Screening crystals of three elements by effective hole mass

The goal here is to find, among 9 crystals of three elements, a crystal with an effective hole mass of 0.55 mₑ, within 0.06 mₑ. Each candidate is calculated separately with PBE in Quantum ESPRESSO 7.5.

We start from the minimum direct gap of each candidate, which earlier calculations have already provided:

\begin{tabular}{lr}
\hline
candidate & minimum direct gap (eV) \\
\hline
Y4GaN5 (R-3m) & 1.156 \\
YIn4N5 (I4/m) & 0.686 \\
ScPtSb (half-Heusler) & 0.641 \\
MgPb2S3 (P-3m1) & 0.797 \\
TiGeO4 (Pmmm) & 1.337 \\
Sr3Hf2O7 (I4/mmm) & 3.933 \\
MgZnTe2 (P-4m2) & 1.491 \\
Si3CO8 (P3) & 5.715 \\
KBaI3 (Pnma) & 3.886 \\
\hline
\end{tabular}

Earlier results for crystals of three elements show that those with a larger minimum direct gap mostly have a larger effective hole mass. We use this to guide the choice of the next candidate. The first candidate is ScPtSb, with an effective hole mass of 0.19 mₑ. The value lies below the target. We therefore choose a crystal with a larger minimum direct gap, namely TiGeO4 (1.337 eV), which gives 1.80 mₑ. The linear estimate from the last two results is a minimum direct gap of about 0.797 eV. The closest remaining candidate is MgPb2S3, with 0.797 eV, and it yields 0.22 mₑ. The value falls short of the target, so we go to a larger minimum direct gap. For Y4GaN5 (minimum direct gap 1.156 eV), the result is 0.50 mₑ. The result for Y4GaN5 is 0.50 mₑ, which meets the target. This ends the search.